Tuning the in-plane stress of Bi2Sb2P3I3 (Cm) through the biaxial strain in the (001) plane

At which biaxial strain in the (001) plane does Bi2Sb2P3I3 (Cm) reach an in-plane stress of 0.30 GPa, within 0.03 GPa? This is answered with PBE+D3(BJ) calculations in CP2K. Only the settings -1, -0.5, +0.5 and +1 % are available for calculation.

Starting at −1 %, the result is −0.34 GPa.

The search has so far given a value that is too low. We used the fact that more stretching needs more tensile stress to choose the next setting. That setting is +0.5 %. The result is 0.12 GPa.

Drawing a straight line through the last two runs gives about +1.09 %. At +1 %, the nearest available setting, the result is 0.30 GPa.

This result matches the target of 0.30 GPa within the tolerance. The search ends here, after three runs.